# Finding the biaxial strain in the (001) plane that gives SiGe3 (P-4m2) a chosen mean nearest-neighbour distance

This section looks for the biaxial strain in the (001) plane at which SiGe3 (P-4m2) has a mean nearest-neighbour distance of 2.426 Å. A deviation of 0.002 Å is allowed. The calculations use LDA in CP2K. The calculations can only be done at 0, +1.2, +2.4 and +3.6 %.

A first run is made at 0 %. It gives 2.389 Å. So far the result is too low. Since stretching a crystal usually moves its atoms apart, the next setting should be +2.4 %. The run with +2.4 % gives 2.413 Å. The last two runs define a straight line. This line reaches the target at roughly +3.7 %. The run at the nearest setting, +3.6 %, gives 2.425 Å. This value is close enough to 2.426 Å. No further runs are needed.